So here's the problem: for Ru (hcp), what biaxial strain in the (0001) plane gives a Fermi velocity of 6.364 ×10⁵ m/s, to within 0.020 ×10⁵ m/s? We'll work it out with PBEsol calculations in VASP 6.6.1. We can only run the calculation at a fixed set of settings, namely -1, 0, +1 and +2 %.

Our first setting is +1 %, and it gives 6.493 ×10⁵ m/s. That's over the target, and a single run doesn't show the direction. So we try +2 %, and that gives 6.359 ×10⁵ m/s. That is within the tolerance, so the search ends here, after two runs.